Aim: find the biaxial strain in the (001) plane at which BiSb3Te4Se2 (Cm) has a strain normal to the plane of 1.4 %, within 0.1 %. Method: PBEsol, run in VASP 6.6.1. Runs are possible only at -1.6, -0.8, +0.8 and +1.6 %.

First run at +1.6 %: the result is -1.2 %. So far the result is too low. It is known that a crystal that is stretched in a plane usually gets thinner across it. The search therefore moves to -0.8 %, which gives 0.7 %. A straight line through the last two runs reaches the target at about -1.68 %. The nearest available setting, -1.6 %, gives 1.4 %. That is within the tolerance, so the search ends here.